# Biaxial strain in the (100) plane required for a target strain normal to the plane in AlAg2Pt2As (P4mm)

Calculations with PET-OMat-S in UPET 0.3.1 determine the biaxial strain in the (100) plane at which AlAg2Pt2As (P4mm) has a strain normal to the plane of 0.930 %, to within 0.200 %. Runs are available only at -1, -0.5, +0.5 and +1 %.

The first run, at −1 %, gives 1.546 %. Current result: too high. Because a crystal that is stretched in a plane usually gets thinner across it, the search moves to +0.5 %. Result: −0.747 %. By a linear estimate the target lies at about −0.60 %. The next run is at the nearest available setting, −0.5 %: 0.855 %. The result lies within tolerance. Total: three runs.